Runs with PBEsol in GPAW are used to find a crystal with an electron affinity of 4.241 eV, within 0.090 eV. There are 11 films with (11-20) faces to choose from, and they are calculated one at a time. The table shows the band gap for each candidate. These values were obtained in earlier calculations.

```
candidate       crystal structure             film  band gap (eV)
La2SO2(11-20)               P-3m1            8.0 Å          2.506
InAlSb2(11-20)                R3m           11.2 Å          0.534
GaCuTeS(11-20)                R3m            4.0 Å          1.701
In2SbP(11-20)                 R3m            8.7 Å          0.919
SiC2(11-20)                 P-3m1            4.4 Å          0.172
AlBP2(11-20)                  R3m            3.5 Å          1.540
SiGe2(11-20)                 P3m1  4.0 Å, H-capped          2.058
KZnP(11-20)              P6_3/mmc            8.1 Å          1.429
Si3C(11-20)                  P3m1            6.8 Å          0.149
GeSn(11-20)              wurtzite  8.6 Å, H-capped          1.137
In2CS(11-20)                 P3m1            3.8 Å          1.095
```

Among films with (11-20) faces, a larger band gap mostly goes with a smaller electron affinity. The search uses this to pick candidates. The first candidate is In2CS(11-20). Its electron affinity comes out as 4.079 eV. This is below the target. The next crystal is In2SbP(11-20), whose band gap of 0.919 eV is smaller. It gives 3.953 eV. In2SbP(11-20) does not follow the rule of thumb. Its result lies further from the target. Clearly the band gap is not the whole story, and the search continues. Since the result is below the target, we pick InAlSb2(11-20) with its smaller band gap of 0.534 eV. That gives 4.204 eV. The tolerance is met. The search ends after three runs.